Which of the crystals of space group Immm has the wanted effective electron mass

Which of these 10 crystals of space group Immm has an effective electron mass of 0.873 mₑ, within 0.020 mₑ? I answered this with PBE calculations in VASP, one candidate after another.

The minimum direct gap of each candidate is known from earlier calculations:

```json
[
  {"candidate": "Sc3Al2N5", "minimum direct gap (eV)": 1.06},
  {"candidate": "SiGe2SnO8", "minimum direct gap (eV)": 1.63},
  {"candidate": "Rb2PtS2", "minimum direct gap (eV)": 1.78},
  {"candidate": "ZrHf3O8", "minimum direct gap (eV)": 3.72},
  {"candidate": "MgCd3F8", "minimum direct gap (eV)": 3.58},
  {"candidate": "Lu2Al3N5", "minimum direct gap (eV)": 1.71},
  {"candidate": "YGa4N5", "minimum direct gap (eV)": 0.55},
  {"candidate": "Lu2InN3", "minimum direct gap (eV)": 1.59},
  {"candidate": "Hf2GeSnO8", "minimum direct gap (eV)": 1.87},
  {"candidate": "Na2PtO2", "minimum direct gap (eV)": 1.94}
]
```

Among crystals of space group Immm, a larger minimum direct gap has mostly gone with a larger effective electron mass in earlier results, so I let that guide which candidate to try. The first candidate is Sc3Al2N5, and its effective electron mass comes out as 0.328 mₑ. Too low, so I move to a larger minimum direct gap and pick MgCd3F8 (3.58 eV). The result is 0.470 mₑ. The result is too low. Next is ZrHf3O8, whose minimum direct gap is larger at 3.72 eV, and it gives 0.866 mₑ. This crystal meets the target within the tolerance, and I stopped after three runs.